This memo tracks a search on Sn2SeS3 (Cm). The number of layers is varied until the band gap is 0.846 eV within 0.020 eV. All runs use PBE+D3 in CP2K 2026.2. The input structures had already been relaxed using r2SCAN+D3(BJ). The run grid is fixed at 1, 2, 3 and 4 layers. Points between these settings cannot be run.

The first run is at 2 layers. It gives 1.024 eV. Too high, and one point cannot show the trend. Second run at 1 layer: 1.157 eV.

Wrong direction. We move to the other side, to 3 layers. Result: 0.849 eV. This is within the tolerance. The search ends after three runs.